Using CP2K 2026.2 with PBE, we searched for the pressure that brought the volume per atom of MgAl2C2 (P-3m1) to 11.01 Å³, within a tolerance of 0.03 Å³. Only the settings 0, 2, 4 and 8 GPa were available for the calculations.

The starting point was 0 GPa, with a result of 11.64 Å³.

The value obtained so far was too high. Since pressure lowers the volume per atom, the search moved to 4 GPa, which gave 11.30 Å³.

A straight line through the last two runs reached the target at about 7.4 GPa. The nearest available setting, 8 GPa, gave 11.00 Å³.

The target of 11.01 Å³ was thus met within the tolerance, and no further runs were made.